Among 13 films with (110) faces that contain sulfur, the one with a band gap of 1.305 eV, within 0.080 eV, is sought. The band gap is calculated with PBEsol in GPAW 26.7.0 for one candidate at a time. Earlier calculations provide the mean nearest-neighbour distance for each candidate. These values are collected below.

| candidate | crystal structure | film | mean nearest-neighbour distance (Å) |
|---|---|---|---|
| Ti3Sn3Se2S10(110) | – | 8 Å, Se at the surface | 2.4031 |
| GaCuS2(110) | I-42d | 7.5 Å | 2.2380 |
| Zn2CdS3(110) | Cmc2_1 | 5.8 Å | 2.2980 |
| CaYAsS(110) | P4/mmm | 11.4 Å | 2.8158 |
| SnSeS(110) | I4_1md | 5.3 Å | 2.5138 |
| KInS2(110) | I-42d | 7.6 Å | 2.5588 |
| Sn2SeS3(110) | Imm2 | 10.5 Å | 2.5471 |
| SnS2(110) | I-42d | 7.8 Å | 2.3409 |
| SnS(110) | rock salt | 12.2 Å | 2.6471 |
| PbSnS2(110) | P4/mmm | 5.9 Å | 2.5923 |
| Sc3Pb2S5(110) | – | 9 Å, Pb at the surface | 2.5931 |
| GeSnSeS(110) | Pmc2_1 | 14.6 Å | 2.4960 |
| CaSO4(110) | F-43m | 6.0 Å | 1.6053 |

Among films with (110) faces that contain sulfur, earlier results show that the band gap is mostly smaller where the mean nearest-neighbour distance is larger. The candidates are chosen with this in mind.

1. The calculation of SnSeS(110) is carried out first and gives 0.777 eV.
2. A smaller mean nearest-neighbour distance is sought in the next candidate because the last result lies below the target. This leads to Ti3Sn3Se2S10(110), with 2.4031 Å, which gives 0.554 eV.
3. The result for Ti3Sn3Se2S10(110) moved away from the target, contrary to the rule of thumb, which shows that the mean nearest-neighbour distance is not the only factor. The search is continued. A smaller mean nearest-neighbour distance is sought in the next candidate because the last result lies below the target. This leads to GaCuS2(110), with 2.2380 Å, which gives 1.378 eV.

This is within the tolerance around the target of 1.305 eV, so this crystal is the one sought. The search is ended after three runs.